Calculations with r2SCAN, run in VASP, are used to find the biaxial strain in the (0001) plane that gives HfRhGe (P-62m) a mean nearest-neighbour distance of 2.5777 Å within 0.0020 Å. The available settings are limited to -2, -1, 0, +1 and +2 %, and no runs can be made at other values.

At 0 %, the first calculation yields 2.6033 Å. It is known that stretching a crystal usually moves its atoms apart. With the current value too high, this points to -1 % as the next setting, which gives 2.5917 Å. By a linear estimate from the last two runs, the target lies near -2.2 %. The closest available setting, -2 %, gives 2.5789 Å. This value meets the tolerance, and no further runs are needed.